## Screening crystals of space group I-4m2 for a target maximum zone-centre phonon frequency without LO shift

We look among 12 crystals of space group I-4m2 for one with a maximum zone-centre phonon frequency without LO shift of 217.15 cm⁻¹, within 10.00 cm⁻¹. The candidates are calculated one after the other with PBEsol, using SIESTA. Previous calculations provide the mean nearest-neighbour distance of each candidate, and the table below gathers them together.

```
candidate,mean nearest-neighbour distance (Å)
Ga2InSb3,2.7027
GaB2P3,2.0624
Ga3As2P,2.4263
RbKCuBr4,2.6866
GeBi2Te4,3.0082
Al3As2P,2.4288
NiCu2Ag,2.5984
KScF4,2.0442
In3As2P,2.6123
LiZnInS2,2.5819
Cd2HgS3,2.5338
KInF4,2.1224
```

Since earlier results for crystals of space group I-4m2 show the maximum zone-centre phonon frequency without LO shift mostly to be lower when the mean nearest-neighbour distance is larger, the candidates are chosen with this in mind.

First, Cd2HgS3 is calculated, giving 291.70 cm⁻¹.

The result is above the target. We therefore move to a larger mean nearest-neighbour distance and take RbKCuBr4 (2.6866 Å), which gives 228.88 cm⁻¹.

The last two results, taken on a straight line, point to a mean nearest-neighbour distance of about 2.7151 Å. We therefore take Ga2InSb3, whose mean nearest-neighbour distance of 2.7027 Å is nearest, and obtain 213.78 cm⁻¹.

So Ga2InSb3 is the crystal sought, with a value of 213.78 cm⁻¹ against 217.15 cm⁻¹, found after three runs in all.